# Target minimum direct gap for KF (rock salt): search over pressure

For KF (rock salt), the pressure giving a minimum direct gap of 6.82 eV within 0.07 eV is located by calculations with AM05 in SIESTA. Runs can be performed at 0, 5, 10 and 15 GPa, and at no other setting.

The search starts at 15 GPa, with a result of 7.66 eV. The first run used the extreme setting at one end of the available range, and its value was already too high. Only settings on one side of it could therefore bring the value down, and the next run used 10 GPa, which gave 7.28 eV. The linear estimate from the last two runs is about 3.9 GPa. The run is made at 5 GPa, the nearest available setting, and gives 6.81 eV. This lies within the tolerance of the target value, and the search ends here.